### Finding the right shear modulus among crystals of space group R3m that contain sulfur

This search goes through 9 crystals of space group R3m that contain sulfur looking for a shear modulus of 44 GPa (tolerance 2 GPa). Each candidate is calculated on its own, using PET-OMAD-S in UPET. Below is the volume per atom per candidate, as found in earlier calculations.

```
candidate  volume per atom (Å³)
Al2CS                      15.3
Ga2CS                      15.8
BeHg3SeS3                  23.1
Cd7SeS6                    25.2
Be4CdS5                    16.0
In2CS                      20.6
CdHgTeS                    29.5
Hg2TeS                     29.9
ZnIn4P4S                   24.3
```

The choice is guided by earlier results for crystals of space group R3m that contain sulfur, where a larger volume per atom mostly came with a lower shear modulus.

Run 1 is Al2CS, and the shear modulus comes out as 61 GPa. The last result is above the target, so the search moves to a larger volume per atom. In2CS, with 20.6 Å³, gives 31 GPa. Below target. Next is Be4CdS5, with a smaller volume per atom (16.0 Å³). Result: 45 GPa. This one fits 44 GPa within the tolerance, so the search ends here after three runs.